This search aimed to find the strain along [11-20] under uniaxial stress that brings the band gap of ZnGeO3 (R3c) to 2.040 eV, within 0.007 eV. All runs used PBEsol+U in VASP 6.6.1. Structure relaxation had been done in advance, with r2SCAN. Only the settings -2, -1, 0, +1 and +2 % were available for the runs.

The search began at 0 %. The result was 2.089 eV. Too high. With only one point the direction was unclear, so we ran a second calculation at +1 %, which gave 2.040 eV. It lay within the tolerance, and the search stopped there.